### Finding the pressure that gives Sb (Pm-3m) a target Fermi velocity

The task is to find the pressure at which Sb (Pm-3m) has a Fermi velocity of 16.10 ×10⁵ m/s, to within 0.02 ×10⁵ m/s. The Fermi velocity is calculated with PBEsol in PySCF. Before these calculations, the structures had been relaxed with PBE. Runs are possible at 0, 1, 2 and 3 GPa and at no other setting.

The first run, at 2 GPa, gives 16.33 ×10⁵ m/s.
This is too high, and a single run does not show which way to go, so a second run is made at 0 GPa. It gives 16.09 ×10⁵ m/s.
This meets the target of 16.10 ×10⁵ m/s within the tolerance, and the search ends.